Controlling the net spin moment per atom of MnCrTe2 (P-3m1) by thickness of a film with (10-10) faces

Calculations with PBE in SIESTA serve to find the thickness of a film with (10-10) faces that brings the net spin moment per atom of MnCrTe2 (P-3m1) to 1.967 μB, to within 0.005 μB. All structures were first relaxed with PBEsol and then used for these calculations. Calculations are available only at 3.5, 7.1, 10.6 and 14.2 Å, so the answer must be chosen from these settings.

The search begins at 7.1 Å with a value of 1.901 μB.

The value is too low so far, and the direction of change is not yet known, so 3.5 Å is tried next. The result is 1.969 μB. With this result inside the tolerance, the search stops.